### Which pressure gives Li (bcc) the right lattice parameter a

The question here is at which pressure the lattice parameter a of Li (bcc) reaches 3.242 Å, within 0.010 Å. We'll answer it with r2SCAN+D4 calculations in VASP. The runs are limited to 0, 1, 2 and 4 GPa, with nothing in between.

Starting at 0 GPa, we get 3.474 Å. The value so far is too high, and we know that pressure usually shortens the lattice parameters. That points us to 1 GPa, which gives 3.356 Å.

If you draw a straight line through the last two points, it reaches the target near 2.0 GPa. So we go to 2 GPa, the closest available, and get 3.295 Å. We're getting closer, but we need to go further. At 4 GPa we get 3.235 Å. This result meets the target within the tolerance, and with four runs made, we're finished.